**Mean nearest-neighbour distance of MgSn5O6 (P4mm) as a function of biaxial strain in the (001) plane**

The goal is a mean nearest-neighbour distance of 2.164 Å for MgSn5O6 (P4mm), within 0.002 Å. The setting varied is the biaxial strain in the (001) plane. Calculations use r2SCAN+D3(BJ) in VASP 6.6.1. Only the settings -2, -1, 0, +1 and +2 % are available for runs.

The starting setting is 0 %. The calculated value there is 2.154 Å. The current value is too low. It is known that stretching a crystal usually moves its atoms apart. The search therefore moves to +1 %, which gives 2.165 Å. This meets the tolerance. The workflow ends the search. Interpolation gives about +0.91 % as the setting for exactly 2.164 Å.